One candidate at a time, PBE+D3(BJ) calculations in VASP give the formation energy of 8 crystals that contain vanadium until one reaches -0.24 eV/atom, within 0.01 eV/atom.

The mean atomic mass is already known for every candidate:

| candidate | mean atomic mass (u) |
|---|---|
| VMoTeSeS2 (P3m1) | 69.6 |
| VPtSe2S2 (P3m1) | 78.0 |
| VAlTe4 (P2/m) | 98.1 |
| VMoTeS3 (Pm) | 61.8 |
| VWMo2S8 (P3m1) | 56.9 |
| HfVPtSe6 (P3m1) | 99.8 |
| VWMo2S8 (Pm) | 56.9 |
| V2Pt2Se7S (P3m1) | 89.7 |

For crystals that contain vanadium, a higher mean atomic mass has mostly come with a higher formation energy in earlier results, and the choice uses this.

First up: VWMo2S8 (Pm). Result: -0.83 eV/atom. The last result is below the target, so the search moves to a higher mean atomic mass. VAlTe4, with 98.1 u, gives -0.24 eV/atom. With this result, the crystal sought is identified.